A search among crystals that contain gallium for a given transverse speed of sound

Calculations with PET-MAD-S 1.6 in UPET, one candidate at a time, are to find which of 10 crystals that contain gallium has a transverse speed of sound of 4.188 km/s within 0.090 km/s. For all candidates, the mean atomic mass is known in advance:

```
candidate,structure,mean atomic mass (u)
Al4GaAs2P3,Imm2,42.04
AlGa2In3Sb4P2,C2,88.32
Al2Ga3As3N2,Imm2,51.59
AlGa2In3Sb6,Cm,103.45
Y5GaN6,Cm,49.86
ZnGaCuSb2,Pmmm,88.43
Ga4GeSb2Se,I-42m,84.25
Al2Ga3InN6,P31m,38.50
Al4GaInN6,Cm,31.38
Ga5As2P3,R3m,59.14
```

Earlier results for crystals that contain gallium show that those with a higher mean atomic mass mostly have a lower transverse speed of sound. The choice of candidate follows this rule. The calculation for AlGa2In3Sb6, taken first, yields 2.111 km/s. Since the result is too low, Al2Ga3As3N2 is taken next, with its lower mean atomic mass of 51.59 u. It gives 3.425 km/s. This result is too low, so a crystal with a lower mean atomic mass is taken next: Al4GaInN6, with a mean atomic mass of 31.38 u. It gives 4.885 km/s. A straight line through the last two results puts the target at a mean atomic mass of about 41.03 u. Of the crystals left, Al4GaAs2P3 comes nearest, at 42.04 u, and gives 3.689 km/s. A linear estimate from the last two results places the target near a mean atomic mass of 37.59 u. The closest remaining candidate is Al2Ga3InN6 (38.50 u), which gives 4.401 km/s. No untried candidate has a mean atomic mass between 38.50 u and 42.04 u, the interval indicated by the results and by the rule guiding the search. The search therefore stops, with the 4.401 km/s of Al2Ga3InN6 as the nearest result.